Target maximum zone-centre phonon frequency without LO shift of WS2 (P6_3/mmc) and the corresponding biaxial strain in the (0001) plane

This memo sets out a search for the biaxial strain in the (0001) plane giving WS2 (P6_3/mmc) a maximum zone-centre phonon frequency without LO shift of 450.5 cm⁻¹ within 1.0 cm⁻¹, using PBE+D3(BJ) calculations in VASP. For this study, calculations are possible at -3, -1.5, 0, +1.5 and +3 % and at no other setting.

Starting at +1.5 %, the value obtained is 431.2 cm⁻¹. The result falls short of the target, but one run cannot show the trend. A second run at +3 % gives 423.4 cm⁻¹.

Wrong direction: the next run was therefore at 0 %, on the opposite side, and gives 438.2 cm⁻¹. A straight line through the last two runs reaches the target at about -2.5 %. The nearest available setting is -3 %, which gives 450.4 cm⁻¹. This is within tolerance of the target, so the search ends after four runs.